The question is which of 10 crystals of space group R3m that contain fluorine has an elastic constant C11 of 231 GPa, within 6 GPa. I answer it by calculating the candidates one after another with SevenNet-0 in SevenNet. The table below gives the formation energy of each candidate, as known from earlier calculations.

\begin{tabular}{lr}
\hline
candidate & formation energy (eV/atom) \\
\hline
CaHfO2F2 & -3.58 \\
Pb2ClF3 & -2.07 \\
Ca2ClF3 & -3.52 \\
LiZn5O3F5 & -1.96 \\
PrYO2F2 & -3.80 \\
SrCaNF & -1.96 \\
BaSnO2F2 & -2.37 \\
LuYO2F2 & -3.89 \\
LiHg5O3F5 & -1.10 \\
BaHfO2F2 & -3.42 \\
\hline
\end{tabular}

Among crystals of space group R3m that contain fluorine, earlier results show that a higher formation energy mostly goes with a lower elastic constant C11. I let this guide which candidate to try. Starting with LiZn5O3F5, I get 146 GPa for the elastic constant C11. The value is below the target. I therefore chose Ca2ClF3, with its lower formation energy of -3.52 eV/atom, and got 89 GPa. The rule of thumb failed for Ca2ClF3, whose result moved away from the target. The formation energy alone does not settle it, so the search continues. Since the result is too low, I moved to LuYO2F2, whose formation energy is lower at -3.89 eV/atom. The result is 231 GPa. This crystal is the one that matches the target of 231 GPa, so the search is complete.